**Tuning the band gap of NbVO5 (Cm) through the biaxial strain in the (001) plane**

At which biaxial strain in the (001) plane does the band gap of NbVO5 (Cm) come to 2.195 eV, within 0.008 eV? This question is answered here with r2SCAN calculations in VASP. Only the settings -3.6, -2.4, -1.2 and 0 % were available for the runs.

The first run, at 0 %, gives 2.099 eV.

A value below the target was obtained in the first run, which used a setting at one end of the range. The search is therefore continued on the one remaining side, with -1.2 %. The result is 2.189 eV. This value is sufficiently close to the target, and so no further runs were needed.